Here we look for a biaxial strain in the (001) plane that brings the volume per atom of Nb3AsP2 (C2) to 16.054 Å³. The tolerance is 0.040 Å³. The runs use r2SCAN in VASP 6.6.1. Pick from -1.6, -0.8, 0, +0.8 and +1.6 %. Those are the only settings we can run.

The first try is at 0 %, and it gives 16.462 Å³. With the value too high, we look to what we know: stretching a crystal usually gives it more volume. This points to -1.6 %, which gives 16.051 Å³. At -1.6 %, the value is 16.051 Å³. That meets the target of 16.054 Å³. It took two runs.